This search seeks the biaxial strain in the (001) plane for which SiGeSnN4 (Cm) has a minimum direct gap of 1.024 eV, with a tolerance of 0.004 eV. Each run is a PBEsol calculation performed in GPAW 26.7.0. Calculations are available only at the following settings: -1, -0.5, 0, +0.5 and +1 %.

The search begins at 0 %, where the result is 1.098 eV. As the result exceeds the target and its dependence on the setting is not yet known, a second point is taken at -0.5 %, which gives 1.109 eV. The direction of the last step was wrong. On the other side, at +0.5 %, the calculation gives 1.072 eV. The last step brought the value closer but fell short, so the setting is advanced to +1 %. The result is 1.025 eV. This value satisfies the tolerance, and the search therefore ends.